Using CP2K 2026.2 with PBE, a series of runs is made to locate the strain along [11-20] under uniaxial stress at which the mean nearest-neighbour distance of Si2GeSn (P3m1) matches 2.4471 Å to within 0.0008 Å. It should be borne in mind that the workflow permits runs at -1.6, -0.8, 0, +0.8 and +1.6 % alone.

Run one is made at 0 % and gives 2.4527 Å. The value so far is too high. Since stretching a crystal usually moves its atoms apart, the next setting lies on the side this indicates, and −0.8 % gives 2.4486 Å.

The step helped but fell short, and so −1.6 %, beyond it, is tried next. It gives 2.4446 Å. Linear interpolation between the results for −1.6 % and −0.8 % reaches the target of 2.4471 Å at about −1.10 %, which is not an available setting. Neither neighbour lies within tolerance, and the nearer result is that of −0.8 %, at 2.4486 Å.